Which crystal, of 9 films that contain selenium, reaches an ionisation energy of 5.34 eV, within 0.06 eV? Candidates are calculated singly with HSE06 in the unnamed plane-wave code. Structures had been relaxed with PBE before these calculations. The table lists the band gap of each candidate, taken from earlier calculations.

```
candidate          crystal structure                    film  band gap (eV)
Zn2SeS(11-20)                      –   8 Å, S at the surface            3.2
Zn2TeSe(11-20)                     –  8 Å, Te at the surface            3.1
Pb6Te2SeS3(100)                 C2/m                  13.2 Å            1.5
Cd2Hg2SeS3(11-20)               P3m1                  10.7 Å            2.1
MgZn3Se2S2(11-20)               P3m1                  10.0 Å            3.2
ZnSe(11-20)                        –  8 Å, Se at the surface            3.1
MgSe(110)                  rock salt                   9.7 Å            1.6
CoAuSe2C2(010)                    Pc                   5.6 Å            0.9
Cd5Te4Se(11-20)                  R3m                   9.2 Å            2.1
```

Among films that contain selenium, a larger band gap has mostly gone with a higher ionisation energy in earlier results. The choice follows this trend.

For Zn2TeSe(11-20), the first candidate, the ionisation energy comes out as 6.17 eV. The result exceeds the target, so a crystal with a smaller band gap follows. Cd5Te4Se(11-20), with 2.1 eV, gives 5.90 eV. That is too high, so the next candidate has a smaller band gap: Pb6Te2SeS3(100), at 1.5 eV. It gives 5.00 eV. A straight line through the last two results puts the target at a band gap of about 1.7 eV. MgSe(110) comes nearest among those left, at 1.6 eV, and gives 5.34 eV. That matches 5.34 eV within the tolerance. The search stops after four runs.